Search over the pressure for a target mean nearest-neighbour distance of Cu3SbS4 (I-42m)

For Cu3SbS4 (I-42m), the pressure giving a mean nearest-neighbour distance of 2.2098 Å (within 0.0050 Å) is determined by a series of PBEsol runs in the unnamed plane-wave code. No settings other than 0, 4, 8 and 12 GPa were considered in the runs.

Starting at 0 GPa, a value of 2.2863 Å is obtained. So far the value is too high. 4 GPa is tried next, since pressure usually brings the atoms closer together. It gives 2.2527 Å. A straight line through the last two runs reaches the target at about 9.1 GPa. The nearest available setting, 8 GPa, gives 2.2251 Å. From the last two runs, a straight line suggests about 10.2 GPa. The closest setting available is 12 GPa, which yields 2.2016 Å. No setting meets the target. The neighbouring settings 8 GPa and 12 GPa give results on either side of 2.2098 Å, but neither lies within the tolerance. The closer of the two is 12 GPa, with 2.2016 Å. Linear interpolation between them reaches the target at about 10.6 GPa.